**Finding the pressure that gives B2SbP (P-4m2) a desired band gap**

Calculations with G0W0@PBEsol in VASP 6.6.1 are used to determine the pressure at which B2SbP (P-4m2) reaches a band gap of 1.037 eV, allowing a deviation of 0.005 eV. Before these calculations were carried out, the crystal structures had been relaxed with a different method, PBEsol. Calculations are available only at 0, 2, 4, 6 and 8 GPa, so the answer can be given only in terms of these settings.

The first setting tried is 0 GPa, which gives 1.115 eV.
The opening run used a setting at the limit of the range, and its value turned out to be too high. This left only one side of the range open, so the search moved on to 2 GPa, where the value was 1.092 eV.
A straight line through the last two runs reaches the target at about 6.8 GPa. The nearest available setting is 6 GPa, which gives 1.047 eV.
Since the step moved towards the target but did not reach it, the next run goes further in the same direction, to 8 GPa, and returns 1.024 eV.
Since the target of 1.037 eV falls between the results at 6 GPa and 8 GPa, two adjacent settings, and neither is within the tolerance, the search concludes without a match. The nearer of the two is 6 GPa, which gave 1.047 eV, and a linear interpolation suggests that the target would be reached near 6.9 GPa.